The task is to find which of 16 crystals that contain carbon has a volume per atom of 16.33 Å³, within 0.80 Å³. The volume per atom is calculated for one candidate at a time, with PBE in VASP 6.6.1.

The mean atomic mass of every candidate is already known. It is listed below.

| candidate | structure | mean atomic mass (u) |
|---|---|---|
| Sn2C3 | R-3m | 54.7 |
| Sn4C | I-43m | 97.4 |
| Al2C3 | P4/mbm | 18.0 |
| Sb3C | ReO3 type | 94.3 |
| CO2 | fluorite | 14.7 |
| SiB4C | P4/mmm | 13.9 |
| SnC2 | P-6m2 | 47.6 |
| Zr3TiC4 | Pmmm | 46.2 |
| Sn2C | P-3m1 | 83.1 |
| BC | zinc blende | 11.4 |
| Sr2BiC3 | P6/mmm | 70.0 |
| Na2C3 | P321 | 16.4 |
| NbCrC3 | P-6m2 | 36.2 |
| HfC3 | I4/mmm | 53.6 |
| Hf4C3 | I-43m | 107.1 |
| LaC | zinc blende | 75.5 |

The candidates are crystals that contain carbon. For such crystals that contain carbon, earlier results link a higher mean atomic mass with a larger volume per atom in most cases. The choice relies on this link.

1. The search starts with NbCrC3. The result is 9.94 Å³.
2. The result is below the target. So a crystal with a higher mean atomic mass comes next: Sr2BiC3, at 70.0 u. It yields 21.30 Å³.
3. Linear estimate: the target lies at a mean atomic mass of about 55.2 u. Among those left, Sn2C3 is closest, with 54.7 u. It gives 16.82 Å³.

That is the crystal looked for. No further candidates are needed.